The task is to find, among 11 crystals of three elements, one with a minimum direct gap of 0.801 eV, within 0.080 eV. Candidates are calculated one by one with HSE06 in PySCF 2.15.1. Structure relaxation was done separately, with r2SCAN+D3(BJ). The table lists the mean atomic mass of each candidate, which is already known:

<table>
<tr><th>candidate</th><th>structure</th><th>mean atomic mass (u)</th></tr>
<tr><td>HfSnS4</td><td>P3m1</td><td>70.9</td></tr>
<tr><td>TiSnS4</td><td>P3m1</td><td>49.1</td></tr>
<tr><td>MoTeSe</td><td>P-3m1</td><td>100.8</td></tr>
<tr><td>AlPS4</td><td>I222</td><td>31.0</td></tr>
<tr><td>Sb2Te2Se</td><td>R3m</td><td>115.5</td></tr>
<tr><td>BiSbSe3</td><td>R3m</td><td>113.5</td></tr>
<tr><td>Hf2Se3S</td><td>P3m1</td><td>104.3</td></tr>
<tr><td>InCuI4</td><td>C2/m</td><td>114.3</td></tr>
<tr><td>ZrSnS4</td><td>P3m1</td><td>56.4</td></tr>
<tr><td>GeSeS</td><td>P3m1</td><td>61.2</td></tr>
<tr><td>La2GeBr2</td><td>R-3m</td><td>102.1</td></tr>
</table>

Among crystals of three elements, those with a higher mean atomic mass mostly have a smaller minimum direct gap. We use this trend to choose the next candidate.

For the first candidate, Hf2Se3S, the minimum direct gap is 2.032 eV.

The result is above the target, so we pick a crystal with a higher mean atomic mass. This is Sb2Te2Se, with 115.5 u. It yields 0.672 eV.

By a linear estimate, the target corresponds to a mean atomic mass of about 114.4 u. Among those left, InCuI4 (114.3 u) is closest. The calculation gives 0.827 eV.

The result matches the target within the tolerance. The search ends with this crystal after three runs.